Calculations with CHGNet 0.3.0 in the chgnet package are used to find the pressure at which the volume per atom of Ca2TiVO6 (P4/mmm) matches 11.448 Å³, with a tolerance of 0.020 Å³. Runs were possible at 0, 1.5, 3, 4.5 and 6 GPa only, and the discussion below is confined to these settings.

The search begins at 3 GPa, where the result is 11.406 Å³.

At 1.5 GPa, the calculation gives 11.495 Å³. This setting was selected because the preceding value was too low and because pressure lowers the volume per atom.

It follows that none of the available settings satisfies the criterion. The target of 11.448 Å³ lies between the values obtained at 1.5 GPa and 3 GPa, two neighbouring settings, but each deviates by more than the tolerance. The smaller deviation belongs to 3 GPa, at 11.406 Å³. By linear interpolation, the target would be reached at approximately 2.3 GPa.